# The mean nearest-neighbour distance of crystals of space group P-3m1 and the search for a wanted value

The target is a mean nearest-neighbour distance of 2.6179 Å, with a tolerance of 0.0200 Å, and the candidates are 15 crystals of space group P-3m1. Their mean nearest-neighbour distance is calculated one by one with PBE+D3(BJ) in GPAW.

For all candidates the mean atomic mass is available in advance, as shown below.

```
candidate   mean atomic mass (u)
ZrSnTe4                    120.1
CuI                         95.2
Mn2Sb2Te5                  110.2
B2TeS2                      42.7
Hf2TeSe3                   120.2
VTeS                        70.2
ZnCd2I6                    116.8
Nb2CS2                      52.4
Hf3Nb2Te10                 133.2
ZrHf2NbSe8                  97.7
Pt3SnS8                     80.0
Bi2Sb4Te9                  136.9
TiPtSe2S2                   77.5
Zn2Ga2S5                    47.8
LiMo3Te6                   106.0
```

The choice was guided by a trend seen in earlier results for crystals of space group P-3m1, namely that a higher mean atomic mass mostly comes with a larger mean nearest-neighbour distance.

The first calculation is made for ZrSnTe4 and gives 2.9158 Å.

With the result too high, Pt3SnS8 is chosen next for its lower mean atomic mass of 80.0 u. It gives 2.4154 Å.

A straight line through the last two results puts the target at a mean atomic mass of about 96.2 u. Of the remaining candidates, CuI comes nearest, with 95.2 u, and it gives 2.6061 Å.

This crystal therefore meets the target of 2.6179 Å, and no further candidates need to be examined.